Among 15 crystals of two elements, which one reaches a band gap of 1.81 eV within 0.20 eV? The band gap is calculated for a single candidate at a time, using r2SCAN+D3(BJ) in GPAW. We took the crystal structures as relaxed beforehand with r2SCAN.

Each candidate comes with a known mean atomic mass, as listed below.

| candidate | mean atomic mass (u) |
|---|---|
| GaIn (Aem2) | 92 |
| SiC (wurtzite) | 20 |
| In2Pb (antifluorite) | 146 |
| LuZn (CsCl type) | 120 |
| Li2Se (antifluorite) | 31 |
| Cd2Pb (antifluorite) | 144 |
| GeO2 (I-42d) | 35 |
| MgSe (zinc blende) | 52 |
| InSe (rock salt) | 97 |
| ZnSe (wurtzite) | 72 |
| Ga2S3 (Imm2) | 47 |
| Ga2Te3 (Imm2) | 104 |
| CaCl2 (Pnnm) | 37 |
| Rb3Bi (Fm-3m) | 116 |
| GeO2 (fluorite) | 35 |

Within crystals of two elements, earlier results show the mean atomic masses and band gaps mostly moving in opposite directions, with a higher mean atomic mass usually meaning a smaller band gap. This is what guides our choice. We start with Cd2Pb, which gives 0.00 eV. That is too low, so next comes a crystal with a lower mean atomic mass: Ga2Te3, whose mean atomic mass is 104 u. It gives 0.52 eV. The value is too low. GaIn has a lower mean atomic mass, namely 92 u, so it comes next, giving 0.00 eV. With GaIn, the result went away from the target, contrary to the rule of thumb. Clearly the mean atomic mass is not the whole story, but we continue. To bring the result up, we choose MgSe, whose mean atomic mass is lower at 52 u. The calculation gives 3.36 eV. A linear estimate from the last two results places the target near a mean atomic mass of 70 u. The closest remaining candidate is ZnSe, at 72 u, which gives 1.93 eV. This crystal meets the target of 1.81 eV within the tolerance, which ends the search after five runs.